So, for MgZnO2 (R-3m): which strain along [1-100] under uniaxial stress brings its transverse strain to 0.421 %, to within 0.040 %? We'll work it out with PBEsol, using VASP. The runs are limited to -1.6, -0.8, +0.8 and +1.6 %, with nothing in between.

At +1.6 %, the result is -0.408 %.
So far the result is too low. The physics helps here: a crystal that is stretched in one direction usually shrinks across it. Following that, we pick +0.8 %, which comes out at -0.210 %.
The linear estimate from the last two runs puts the target at about -1.75 %. At -1.6 %, the nearest option, we get 0.445 %.
This result meets the target within the tolerance, and with three runs made, we're finished.